At what biaxial strain in the (001) plane does the minimum direct gap of Si5GeN8 (I-4) come to 3.629 eV, to within 0.008 eV? I looked for it with PBE, run in VASP 6.6.1. I can only run it at -0.8, 0, +0.8 and +1.6 %.

Starting at 0 %, I got 3.681 eV. The value is above the target. With a single run the direction is unclear, so I tried +0.8 %. That gives 3.626 eV. This one is within the tolerance. The search is finished.